So here's the problem: for Si (P6_3/mmc), what share of Si replaced by C gives a mean nearest-neighbour distance of 2.3608 Å, to within 0.0400 Å? We'll work it out with Tersoff calculations in LAMMPS. We can only run the calculation at a fixed set of settings, namely 0, 25, 50, 75 and 100 %.

The first run, at 50 %, gives 1.8876 Å. We're below the target, and from one run we can't see which way to go. The next run, at 0 %, gives 2.3507 Å. Since this is within the tolerance of the target value, there is no need for another run.